This search covers 12 crystals of space group P4/mmm. The target density is 2.465 g/cm³, within 0.200 g/cm³. Candidates are calculated one after the other with PBEsol in GPAW. The candidates, with their known mean atomic mass:

| candidate | mean atomic mass (u) |
|---|---|
| Sr2HfTiO6 | 49.8 |
| CoPt | 127.0 |
| HfMoC2 | 74.6 |
| LuNbPb2O6 | 77.8 |
| Co2NiSi3 | 43.5 |
| KCu4O3 | 42.7 |
| NaLaTi2O6 | 35.4 |
| TaNbP8 | 52.2 |
| La2VNiO6 | 48.3 |
| YH2F | 27.5 |
| SrCa2PbO | 78.2 |
| GeSnTe2 | 111.6 |

The choice uses a trend seen before in crystals of space group P4/mmm. Crystals of this kind with a higher mean atomic mass mostly have a higher density. First candidate: NaLaTi2O6. Its density comes out at 5.064 g/cm³. The last result is too high, so the search moves to a lower mean atomic mass. YH2F (27.5 u) gives 2.375 g/cm³. The result is within the tolerance. This crystal is the answer. The search took two runs.